This section describes a search among 12 crystals that contain lanthanum for a mean nearest-neighbour distance of 3.030 Å, allowing 0.040 Å. Candidates are calculated one at a time with PBEsol in VASP 6.6.1. The table below gives the mean atomic mass of each candidate, which is known beforehand.

| candidate | structure | mean atomic mass (u) |
|---|---|---|
| KLaZr2O6 | I-42m | 45.64 |
| LaLu2AlO6 | Pmn2_1 | 61.18 |
| La2NbZnO6 | P4/mmm | 53.21 |
| LaCoSb3 | C2/m | 112.62 |
| NaLaTaRuO6 | F-43m | 53.99 |
| LaYO3 | R-3c | 55.16 |
| La5LuO9 | R3 | 67.57 |
| La2CuRhSb4 | P-4m2 | 116.41 |
| CsLaTaFeO6 | F-43m | 60.46 |
| LaLuGa2O6 | R32 | 54.93 |
| Ba3LaTa3O12 | R3m | 67.67 |
| LaHg5 | P6/mmm | 190.31 |

The search is guided by a trend seen in earlier results for crystals that contain lanthanum, namely that those with a higher mean atomic mass mostly also have a larger mean nearest-neighbour distance.

1. The search opens with La2CuRhSb4, which gives 2.916 Å.
2. Since the value is too low, we choose LaHg5, which has a higher mean atomic mass of 190.31 u. The calculation yields 3.026 Å.

This value lies within the tolerance of the target, so this crystal is the one we were looking for.